The question is at which strain along [0001] under uniaxial stress the minimum direct gap of SrCa2P2O8 (R-3m) reaches 6.01 eV, within 0.01 eV. Calculations with r2SCAN in VASP answer it. The available runs are limited to 0, +1.2, +2.4 and +3.6 %.

The search starts at 0 %. This gives 6.13 eV. Too high a result at the end of the range leaves only one direction open. The first run gave such a result. The next run therefore uses +2.4 %. It yields 6.06 eV. A straight line through the last two runs reaches the target at about +4.1 %. The nearest setting available is +3.6 %. It gives 6.01 eV. With this, the target is reached. Three runs were needed in total.